For LaYAl2O6 (R32), the biaxial strain in the (0001) plane is sought at which the volume per atom comes to 10.661 Å³ within 0.030 Å³. The runs use MACE-MPA-0 in MACE 0.3.16. Calculations are available only at the following settings: -2, -1, 0, +1 and +2 %.

The run at 0 % comes first and gives 10.817 Å³. The result is too high, and because stretching a crystal usually gives it more volume, the next setting is -1 %. It yields 10.655 Å³. With 10.655 Å³ at -1 %, the target of 10.661 Å³ is met after two runs. Interpolation between the runs places exactly 10.661 Å³ at about -0.96 %.